## Selecting from crystals of three elements by elastic constant C11

An elastic constant C11 of 304.89 GPa, within 10.00 GPa, is sought among 16 crystals of three elements, calculating the candidates one by one with CHGNet 0.3.0 in the chgnet package. Earlier calculations supply the volume per atom of the candidates, which the table below collects.

```
candidate         structure  volume per atom (Å³)
Cs2SnF6               P-3m1                 21.09
LiNbO3                  R3c                 11.16
CdCoO2               P4/mmm                 11.84
Fe3AsO7                 R3m                 12.77
Ga3SbAs2               P3m1                 25.71
SrZrO3     cubic perovskite                 14.80
TaVO4                 I-4m2                 12.71
TiVO4                  R-3m                  9.34
BaIrO3     cubic perovskite                 13.63
LaRh3B                Pm-3m                 15.79
Zn2SeS                P-4m2                 21.79
HfGeO4                I-4m2                 12.61
WMoO6                P4/mmm                 14.32
Mg3CuO4               Pm-3m                  9.59
Mg2SeS                P-4m2                 25.11
BaZrO3     cubic perovskite                 15.40
```

Among crystals of three elements, a larger volume per atom has mostly come with a lower elastic constant C11 in earlier results, which guides the selection.

1. The calculation for Zn2SeS, taken first, yields 58.04 GPa.
2. The result is too low, which points to a smaller volume per atom. The next candidate is therefore Mg3CuO4, with a volume per atom of 9.59 Å³, and it gives 208.54 GPa.
3. This result is too low, so a crystal with a smaller volume per atom is taken next: TiVO4, with a volume per atom of 9.34 Å³. It gives 301.87 GPa.

The result meets the target of 304.89 GPa within the tolerance, so this is the crystal sought.